Which of 9 crystals with the half-Heusler structure that contain silicon has a Grüneisen parameter of 1.51, within 0.03? To find out, the Grüneisen parameter is calculated for one candidate at a time with PET-OMAD-S in UPET. From earlier calculations, we know the bulk modulus of each candidate. The values are collected in the table below.

| candidate | bulk modulus (GPa) |
|---|---|
| PtIrSi | 243.2 |
| RuMoSi | 224.6 |
| LiInSi | 50.6 |
| NiSiGe | 129.8 |
| LiAlSi | 66.8 |
| LiGaSi | 61.3 |
| ZrPtSi | 154.4 |
| TiPtSi | 179.4 |
| RuWSi | 235.4 |

For crystals with the half-Heusler structure that contain silicon, earlier results suggest that the bulk modulus and the Grüneisen parameter tend to rise together: a higher bulk modulus mostly comes with a larger Grüneisen parameter. This guides the choice of candidates.

1. Our first calculation is for LiAlSi, and it returns a Grüneisen parameter of 1.06.
2. Being below the target, the result points toward a higher bulk modulus, so we calculate ZrPtSi (154.4 GPa) and find 1.50.

Because this result meets the target of 1.51 within the tolerance, this crystal is the one the search was after.